Effect of biaxial strain in the (110) plane on the strain normal to the plane of SnSe (rock salt)

The target is a strain normal to the plane of -0.88 % for SnSe (rock salt), within 0.20 %. To find the biaxial strain in the (110) plane that gives it, runs with PBE in SIESTA 5.4.2 were made. At present, runs can be set up at -2.4, -1.2, +1.2 and +2.4 % only.

The first run, at +2.4 %, gives -1.73 %. So far the value is too low. Since a crystal that is stretched in a plane usually gets thinner across it, the next setting lies on the side that corrects this, and -1.2 % gives 0.96 %. The last two runs, joined by a straight line, point to about +1.3 %. Taking the nearest setting, +1.2 %, gives -0.87 %. That is close enough to -0.88 %, so the search stops after three runs.